To find the pressure that brings the density of states near the Fermi level of SnTe (CsCl type) to 0.65 states/eV per atom (within 0.01 states/eV per atom), a series of v2-sregTM calculations was run in VASP. Before these calculations, all structures were relaxed using r2SCAN. Runs are available only at 0, 2, 4 and 8 GPa.

Starting at 0 GPa yields 0.70 states/eV per atom. Run one was made at the end of the range and returned too high a value. That leaves settings on one side only. 2 GPa comes next and gives 0.68 states/eV per atom. Drawing a straight line through the last two results puts the target near 5.0 GPa. At 4 GPa, the nearest setting available, the result is 0.65 states/eV per atom. That is within tolerance of the target, so the search stops here.